Finding the biaxial strain in the (001) plane that gives SiGeO4 (Cmmm) a chosen band gap

The question is at which biaxial strain in the (001) plane the band gap of SiGeO4 (Cmmm) reaches 2.43 eV, within 0.03 eV. Calculations with PBE in CP2K answer it. Only the settings -3, -1.5, 0, +1.5 and +3 % are available for runs.

The first run, at -3 %, gives 2.81 eV. The first setting tried was the outermost one available. The value it produced was too high. Only one direction is left open. The next run uses -1.5 % and returns 2.60 eV. The last two runs define a straight line. It meets the target at about -0.3 %. At 0 %, the nearest setting, the value is 2.43 eV. This value counts as a match for the target of 2.43 eV. The search ends here.